This page records a search among 12 crystals of space group Cmmm that contain sulfur for a maximum zone-centre phonon frequency without LO shift of 323.47 cm⁻¹, with a tolerance of 20.00 cm⁻¹. Each candidate is calculated in turn with MACE-MPA-0 in MACE.

From previous calculations, the mean nearest-neighbour distance of each candidate is as follows.

\begin{tabular}{lr}
\hline
candidate & mean nearest-neighbour distance (Å) \\
\hline
GaIn3S4 & 2.78 \\
TaBiS4 & 2.49 \\
Ge7SnSe4S4 & 2.74 \\
NbCrS2O2 & 2.16 \\
ZrTiS2O2 & 2.20 \\
VCoS4 & 2.23 \\
NaLiTa2S6 & 2.52 \\
CdSn2Pb3S6 & 2.83 \\
NbVS4 & 2.36 \\
IrSO & 2.15 \\
TiSnS2O2 & 2.20 \\
GeTeS4 & 2.48 \\
\hline
\end{tabular}

Among crystals of space group Cmmm that contain sulfur, a larger mean nearest-neighbour distance has mostly gone with a lower maximum zone-centre phonon frequency without LO shift in earlier results. We use this to choose the next candidate.

A first calculation, for ZrTiS2O2, yields a maximum zone-centre phonon frequency without LO shift of 577.64 cm⁻¹.

Too high, then, so we look for a larger mean nearest-neighbour distance and pick NaLiTa2S6 (2.52 Å). The result is 402.20 cm⁻¹.

From a straight line through the last two results, the mean nearest-neighbour distance we want is about 2.66 Å. The nearest remaining candidate is Ge7SnSe4S4 (2.74 Å), giving 209.88 cm⁻¹.

Across three runs, nothing turned up. The results and the search rule together point to a mean nearest-neighbour distance somewhere between 2.52 Å and 2.74 Å, and no remaining candidate has a value there. Of those calculated, NaLiTa2S6 came closest, with 402.20 cm⁻¹.